**Biaxial strain in the (11-20) plane needed for the target minimum direct gap of HfSi2N4 (R3m)**

Goal: the biaxial strain in the (11-20) plane at which the minimum direct gap of HfSi2N4 (R3m) reaches 2.262 eV, within 0.010 eV. Calculations with PBEsol in VASP 6.6.1 answer this. Only the settings -3, -2, -1 and 0 % are available for runs.

The first run, at 0 %, gives 2.429 eV. Since the first run, at an extreme setting, came out too high, settings on only one side are left. Next: -2 %, giving 2.268 eV. The target, 2.262 eV, is met within tolerance. Search complete.